Locating the share of Mg replaced by Ca at which MgSe (rock salt) reaches the wanted lattice parameter a

This search fixes the share of Mg replaced by Ca for which MgSe (rock salt) reaches a lattice parameter a of 5.72 Å, give or take 0.02 Å. Calculations: r2SCAN, VASP 6.6.1. The only settings we can calculate are 0, 25, 50, 75 and 100 %.

At 75 % the calculation returns 5.84 Å. Too high so far, and the direction is unclear from a single run. We add a run at 25 %: 5.61 Å. We fit a straight line to the last two runs, which hits the target near 49 %. The run at 50 %, closest to that, gives 5.73 Å. This is within the tolerance, so the search stops here.